# Biaxial strain in the (001) plane as a means of setting the volume per atom of NaIO4 (I4_1/a)

The question addressed here is what biaxial strain in the (001) plane gives NaIO4 (I4_1/a) a volume per atom of 15.37 Å³, allowing a deviation of 0.05 Å³. It is answered by calculations with PBE in VASP. Calculations are available only at -3, -1.5, 0, +1.5 and +3 %.

Starting at 0 %, the calculation returns 15.01 Å³.

The result up to this point is too low. Given that stretching a crystal usually gives it more volume, the setting +3 % is taken next, and it gives 15.51 Å³.

Fitting a straight line to the two most recent points suggests about +2.2 %. The closest setting that can be used is +1.5 %, where the result is 15.26 Å³.

The target of 15.37 Å³ lies between the results for +1.5 % and +3 %, which are neighbouring settings, but neither result falls within the tolerance. The closer of the two is +1.5 %, with 15.26 Å³. Linear interpolation between the two results places the target at about +2.2 %.

All of the runs discussed so far are collected in the table below, in chronological order.

| strain (%) | volume per atom (Å³) |
|---|---|
| 0 | 15.01 |
| 3 | 15.51 |
| 1.5 | 15.26 |